At which biaxial strain in the (0001) plane does the minimum direct gap of Cd3SeS2 (P3m1) reach 0.61 eV, to within 0.01 eV? We answer this with PBE calculations in VASP 6.6.1. Only the settings -3, -2, -1 and 0 % are available for runs.

We start at 0 % and obtain 0.66 eV. Starting from an extreme setting gave a value that is too high. That leaves settings on one side only, and the next run, with -1 %, gives 0.64 eV.

That moved toward the target but not far enough. The next run, at -2 %, gives 0.61 eV. That is close enough to the target of 0.61 eV, and the search stops.